Among 9 films with (11-20) faces that contain arsenic, the search looks for one whose minimum direct gap comes to 0.8 eV, give or take 0.1 eV, calculating candidates one by one with PBEsol in Quantum ESPRESSO 7.5. Previous calculations supply the starting point here, namely the mean nearest-neighbour distance of each candidate:

```
candidate         crystal structure    film  mean nearest-neighbour distance (Å)
AlGa3As3P(11-20)                R3m   4.0 Å                                2.361
Cd2AsBr(11-20)                 P3m1   8.3 Å                                2.638
GaTlAsP(11-20)                 P3m1   4.1 Å                                2.394
GaInSbAs(11-20)                 R3m   4.3 Å                                2.514
AlAs(11-20)                wurtzite   8.0 Å                                2.426
In3AsPN(11-20)                 P3m1   4.0 Å                                2.297
K4ZnAs2(11-20)                 R-3m  11.4 Å                                2.827
CaAlAs(11-20)                  P3m1   4.0 Å                                2.600
Ga3AsP2(11-20)                 P3m1   5.8 Å                                2.356
```

Among films with (11-20) faces that contain arsenic, the mean nearest-neighbour distance and the minimum direct gap tend to move in opposite directions in earlier results, so a larger mean nearest-neighbour distance points to a smaller minimum direct gap. This helps decide where to look. The search starts with GaInSbAs(11-20), which gives 1.5 eV. Being too high, the result points towards a larger mean nearest-neighbour distance, so K4ZnAs2(11-20) is tried next. Its mean nearest-neighbour distance is 2.827 Å, and it yields 0.6 eV. The result falls short, which calls for a crystal with a smaller mean nearest-neighbour distance. The choice falls on Cd2AsBr(11-20), at 2.638 Å, and the calculation gives 0.5 eV. With Cd2AsBr(11-20), the value went the wrong way, which shows that the mean nearest-neighbour distance is not the only thing that matters. Even so, the search carries on. Being too low, the result points towards a smaller mean nearest-neighbour distance, so CaAlAs(11-20) is tried next. Its mean nearest-neighbour distance is 2.600 Å, and it yields 0.8 eV. This is within the tolerance of the target value, so this crystal is the answer.